We determine the share of As replaced by N at which the lattice parameter a of BAs (zinc blende) reaches 4.7750 Å to within 0.0600 Å, using PBEsol calculations in Quantum ESPRESSO. The settings considered here are limited to 0, 25, 50, 75 and 100 %.

An initial run at 25 % yields 4.5063 Å. The value so far is below the target. To establish the direction of change, a second run is made at 0 %, returning 4.7805 Å.

Agreement with 4.7750 Å is thus achieved within the tolerance, concluding the search after two runs. The interpolated setting for exactly 4.7750 Å is approximately 0.5 %.